### Picking a crystal by its shear modulus among crystals of space group P4/mmm

Which of these 12 crystals of space group P4/mmm has a shear modulus of 73 GPa, within 3 GPa? We'll check them one by one, using SevenNet-l3i5 in SevenNet.

The table below shows the mean nearest-neighbour distance for each candidate. We have these from earlier calculations.

| candidate | mean nearest-neighbour distance (Å) |
|---|---|
| ScGaN2 | 2.2130 |
| Al4Co3Pt | 2.4846 |
| Ti4Co5Pt | 2.5417 |
| KLaNb2O6 | 2.1987 |
| NaLaTa2O6 | 2.1757 |
| Ba2HfReO6 | 2.2296 |
| Co2NiPt | 2.5315 |
| Mg2HfTiO6 | 2.1155 |
| Ba2ScBiO6 | 2.2793 |
| Cs2HgPbF6 | 2.5417 |
| ZnCdSn2O4 | 2.4127 |
| Sn2SeS | 2.9751 |

For crystals of space group P4/mmm, a larger mean nearest-neighbour distance mostly goes with a lower shear modulus. That is what earlier results show. So it guides our choice. We start with Sn2SeS. Its shear modulus comes out at 22 GPa. The value is too low, so we move to a smaller mean nearest-neighbour distance. We take Cs2HgPbF6 (2.5417 Å) and get 17 GPa. The result for Cs2HgPbF6 moved away from the target. That goes against the rule of thumb. So the mean nearest-neighbour distance isn't all that counts. We keep going. As the value is below the target, Mg2HfTiO6 is chosen next for its smaller mean nearest-neighbour distance of 2.1155 Å, and it gives 75 GPa. So this is the crystal we were looking for.